### Searching crystals that contain tin for a wanted band gap

Using Quantum ESPRESSO 7.5 with RPBE, we calculate the band gap of 14 crystals that contain tin one at a time until one comes within 0.100 eV of 2.732 eV. The crystal structures had been relaxed beforehand with PBE.

Below we list the mean atomic mass, which is already available for all candidates.

| candidate | mean atomic mass (u) |
|---|---|
| AuSn2Pb2 (Aea2) | 170 |
| HfSi2SnO8 (I-4m2) | 40 |
| Sr2RuSnO6 (I4/m) | 49 |
| Cu2MoSnSe6 (R3) | 82 |
| Pt3Sn2TeS (R3m) | 140 |
| SiSn (Imm2) | 73 |
| SnO2 (P6_222) | 50 |
| Si3SnO8 (P3m1) | 28 |
| CaLa2SnO6 (R-3) | 53 |
| SnO2 (I-4) | 50 |
| Sr2TiSnO6 (P4/mbm) | 44 |
| VAlSn2O8 (I-4) | 37 |
| Pt3SnPbTeS (R3m) | 153 |
| BaTiSnPbO6 (F-43m) | 61 |

Looking at earlier results for crystals that contain tin, a higher mean atomic mass usually comes with a smaller band gap. The search makes use of this.

Starting with SnO2 (I-4), the calculation gives 2.361 eV.

With the result below the target, we try HfSi2SnO8, whose mean atomic mass of 40 u is lower. Its result is 2.744 eV.

That makes it the crystal the search was after, and it ends after two runs.